Selection of a crystal with a given minimum optical phonon frequency from crystals of three elements

A minimum optical phonon frequency of 59.6 cm⁻¹, to within 3.0 cm⁻¹, is sought among 9 crystals of three elements. One candidate at a time is calculated with PBEsol in VASP.

In the following table, the bulk modulus known from earlier calculations is shown for each candidate.

| candidate | bulk modulus (GPa) |
|---|---|
| KTlI2 (P-3m1) | 14.7 |
| BeHgS2 (P3m1) | 69.9 |
| In2Cu2Au (P3m1) | 105.2 |
| YTaS4 (P2/c) | 80.8 |
| TaNbRu6 (P4/mmm) | 302.2 |
| MgHgO2 (R-3m) | 104.6 |
| WMoN2 (P6_3/mmc) | 398.6 |
| Ti2N2O (Cc) | 231.7 |
| CoIrSi4 (P4/mmm) | 186.1 |

Earlier results for crystals of three elements show that a higher bulk modulus mostly goes with a higher minimum optical phonon frequency. This is used to guide the choice of candidates. The first candidate is MgHgO2, and its minimum optical phonon frequency comes out as 128.6 cm⁻¹. The value exceeds the target. Next, KTlI2 is chosen for its lower bulk modulus (14.7 GPa), and 41.2 cm⁻¹ is obtained. By a straight line through the last two points, the target lies near a bulk modulus of 33.6 GPa. BeHgS2, with 69.9 GPa, comes closest and gives 58.1 cm⁻¹. The crystal looked for is thus identified, its result matching the target of 59.6 cm⁻¹.